### Finding a crystal with a set density of states near the Fermi level among crystals of space group Fmm2

Task: among 11 crystals of space group Fmm2, find one with a density of states near the Fermi level of 0.17 states/eV per atom ± 0.02 states/eV per atom. Each candidate is calculated separately with PBE in SIESTA.

Already available for every candidate is its mean atomic mass:

```
candidate       mean atomic mass (u)
Cu2PbP2Cl2                      66.7
Li2Ag2Sn2Sb3As                  90.7
Fe2CoNiB2                       41.8
Li2Au2Sn2Sb3As                 108.5
Fe2NiRuB2                       48.8
Cu2SnP2Cl2                      54.1
Al3CoCu2                        44.5
Li2In2Sn2Sb3As                  92.1
Cu2GeP2Cl2                      47.5
Ta2W2C3N                        97.5
MnFe2NiB2                       41.2
```

The mean atomic mass serves as a guide here, since earlier results for crystals of space group Fmm2 show that a higher mean atomic mass mostly comes with a lower density of states near the Fermi level.

The first candidate is Al3CoCu2, with a density of states near the Fermi level of 0.54 states/eV per atom. Above the target. Next is Li2Ag2Sn2Sb3As, whose mean atomic mass is higher at 90.7 u, with a result of 0.17 states/eV per atom. This crystal matches the target value 0.17 states/eV per atom, so the search stops after two runs.